Among 10 crystals of space group Cm that contain manganese, I searched for a maximum atomic spin moment of 3.27 μB within 0.10 μB, running PBE in VASP for one candidate at a time. Each candidate already has a calculated volume per atom from earlier work. These are the values:

```json
[
  {"candidate": "ZrMnFe", "volume per atom (Å³)": 14.3},
  {"candidate": "MnAl10Ni2Mo2", "volume per atom (Å³)": 14.9},
  {"candidate": "MnZnCd2S4", "volume per atom (Å³)": 23.5},
  {"candidate": "La2Mg17Mn4", "volume per atom (Å³)": 22.6},
  {"candidate": "MnFeSO", "volume per atom (Å³)": 14.3},
  {"candidate": "Mn2ZnCd3O6", "volume per atom (Å³)": 15.0},
  {"candidate": "MnZnCd2O4", "volume per atom (Å³)": 14.8},
  {"candidate": "Mn6Fe7Mo4C5", "volume per atom (Å³)": 10.4},
  {"candidate": "MnZnCd2Se4", "volume per atom (Å³)": 27.1},
  {"candidate": "Zr3Mn8Zn", "volume per atom (Å³)": 13.9}
]
```

For crystals of space group Cm that contain manganese, previous results show a trend: larger volume per atom, mostly larger maximum atomic spin moment. The choice of candidates follows it.

Starting with Zr3Mn8Zn, the maximum atomic spin moment comes out as 1.84 μB. Since the value is too low, a larger volume per atom is needed. La2Mg17Mn4, with 22.6 Å³, gives 3.29 μB. La2Mg17Mn4 is on target at 3.29 μB. That took two runs.